Searching among films that contain sulfur for a given electron affinity

Task: among 8 films that contain sulfur, find one with an electron affinity of 4.4 eV ± 0.1 eV. Each candidate is calculated separately with LDA in PySCF. Geometries come from an earlier relaxation with PBE. For every candidate, the band gap is already available from previous calculations and is listed below.

| candidate | crystal structure | film | band gap (eV) |
|---|---|---|---|
| Sn2SeS(100) | Pmn2_1 | 4.1 Å | 0.80 |
| Pb4SeS3(10-10) | R-3m | 6.2 Å | 0.38 |
| Al2SeS(100) | Pmn2_1 | 9.4 Å | 0.98 |
| SnPb2Se2S(11-20) | P3m1 | 8.6 Å | 0.89 |
| Ge2SnTe2S(010) | Cm | 4.2 Å | 1.00 |
| SnPbSeS(11-20) | R3m | 8.5 Å | 0.93 |
| SnSeS(110) | Imma | 8.1 Å | 0.50 |
| Pb2TeS(11-20) | R-3m | 8.9 Å | 1.10 |

The band gap serves as a guide here, since earlier results for films that contain sulfur show that a larger band gap mostly comes with a smaller electron affinity.

The first candidate is SnSeS(110), with an electron affinity of 5.5 eV. The value exceeds the target, so the next candidate has a larger band gap. Al2SeS(100), at 0.98 eV, gives 4.2 eV. The value falls short of the target, so the next candidate has a smaller band gap. SnPbSeS(11-20), at 0.93 eV, gives 3.9 eV. With SnPbSeS(11-20) the result moved the wrong way, which shows that the band gap does not account for everything. Since that is too low, Sn2SeS(100), with a smaller band gap of 0.80 eV, is next. Result: 4.4 eV. This crystal matches the target value 4.4 eV, so the search stops after four runs.